Our aim is a crystal with a bulk modulus of 266.32 GPa, within 6.00 GPa, among 11 crystals of space group P-6. We calculate candidates one after the other with PET-OMAD-S in UPET 0.3.1. Earlier calculations give the volume per atom for each candidate, as the table lists.

<table>
<tr><th>candidate</th><th>volume per atom (Å³)</th></tr>
<tr><td>Pt6SiGe2</td><td>14.9</td></tr>
<tr><td>TaNbC2</td><td>12.0</td></tr>
<tr><td>Ag3Pb3AsP2</td><td>21.2</td></tr>
<tr><td>TaNbP2</td><td>17.5</td></tr>
<tr><td>Ta2Pt6Si</td><td>15.4</td></tr>
<tr><td>Sc3V3N8</td><td>14.2</td></tr>
<tr><td>Pt6SiGeSn</td><td>15.6</td></tr>
<tr><td>Ta2NbN3</td><td>11.3</td></tr>
<tr><td>Pd6SiGe2</td><td>14.5</td></tr>
<tr><td>Ir6Si2Ge</td><td>14.1</td></tr>
<tr><td>Ta4NbVN6</td><td>10.9</td></tr>
</table>

Among crystals of space group P-6, a larger volume per atom mostly goes with a lower bulk modulus, according to earlier results. The search uses this to pick candidates. For Ta2NbN3, the first candidate, we get 284.32 GPa. To bring the value down, we take TaNbC2, a crystal with a larger volume per atom of 12.0 Å³. The result is 266.48 GPa. This crystal meets the criterion, and the search closes.